We want a crystal with an ionisation energy of 5.59 eV, to within 0.20 eV, from a list of 13 films with (001) faces. The calculations, with PBEsol in GPAW, go one candidate at a time.

Previous calculations have established the mean nearest-neighbour distance of every candidate. These values are collected in the following table.

| candidate | crystal structure | film | mean nearest-neighbour distance (Å) |
|---|---|---|---|
| BiAsO4(001) | I4_1/a | 5.8 Å | 1.83 |
| BaMoS4(001) | I4_1/a | 8.1 Å | 2.34 |
| AgF(001) | rock salt | 4.9 Å | 2.45 |
| CsTlCl2(001) | – | 14 Å, Tl at the surface | 3.11 |
| Ca3AsN(001) | Pnma | 10.0 Å | 2.45 |
| KHgSe(001) | – | 7 Å, K at the surface | 2.93 |
| ZrO2(001) | rutile | 6.5 Å | 1.94 |
| CaZnF4(001) | I4_1/a | 8.2 Å | 1.97 |
| TiO2(001) | Pnma | 18.0 Å | 1.83 |
| RbF(001) | rock salt | 8.4 Å | 2.78 |
| PbF2(001) | – | 8 Å, Pb at the surface | 2.34 |
| MgTa2O6(001) | P4_2/mnm | 13.8 Å | 1.93 |
| KCl(001) | rock salt | 15.6 Å | 3.10 |

The choice of candidates is guided by what earlier results show for films with (001) faces: a larger mean nearest-neighbour distance usually comes with a lower ionisation energy. Starting with KHgSe(001), we find an ionisation energy of 3.31 eV. Too low, so we move to a smaller mean nearest-neighbour distance. The choice is BaMoS4(001), whose mean nearest-neighbour distance is 2.34 Å, and its result is 5.71 eV. The target of 5.59 eV has now been reached closely enough, and this crystal ends the search after two runs.